The aim is to identify, among 12 crystals that contain selenium, a crystal whose Fermi velocity is 4.030 ×10⁵ m/s to within 0.200 ×10⁵ m/s. Candidates are calculated one after another with PBE using GPAW. The mean atomic mass of each candidate is already known and is listed below.

```
candidate     structure  mean atomic mass (u)
MnCoSe     half-Heusler                  64.3
InCuSeS            P3m1                  72.3
LuSe          rock salt                 127.0
CuBiSe2             R3m                 107.6
In2SeN             R-3m                  80.7
TlSe           P6_3/mmc                 141.7
MnCdTeSe           P3m1                  93.5
MnZnTeSe           P3m1                  81.7
FeSe          rock salt                  67.4
ZrTaSe2           P-6m2                 107.5
FeSe           wurtzite                  67.4
CdSnSeS          P4/mmm                  85.5
```

Earlier results for crystals that contain selenium show that those with a higher mean atomic mass mostly have a higher Fermi velocity. This guides the choice of the next candidate. The first candidate is ZrTaSe2, with a Fermi velocity of 2.480 ×10⁵ m/s. This result is too low. A crystal with a higher mean atomic mass is therefore next. This is LuSe, with a mean atomic mass of 127.0 u. It gives 8.342 ×10⁵ m/s. A straight line through the last two results puts the target at a mean atomic mass of about 112.7 u. Of the remaining candidates, CuBiSe2 comes nearest (107.6 u) and gives 3.215 ×10⁵ m/s. The search ended without a match. Taken together, the results so far and the search rule place the wanted crystal at a mean atomic mass between 107.6 u and 127.0 u, but none of the untried candidates falls in that range. The closest result was that of CuBiSe2, at 3.215 ×10⁵ m/s.